**Density of Ga2PN (P4/mmm) as a function of share of Ga replaced by Al**

Which share of Ga replaced by Al brings the density of Ga2PN (P4/mmm) to 5.760 g/cm³, within 0.100 g/cm³? r2SCAN calculations in the unnamed plane-wave code are made at several settings to find out. Runs are available only at 0, 25, 50, 75 and 100 %.

Starting at 75 % gives a value of 3.942 g/cm³. Since the value is too low and its trend unknown, the next run goes to 25 % and gives 5.174 g/cm³. A linear estimate points to roughly 1 %, so the next run is at the nearest setting, 0 %. It gives 5.747 g/cm³. The target of 5.760 g/cm³ is met within the tolerance, and the search is complete.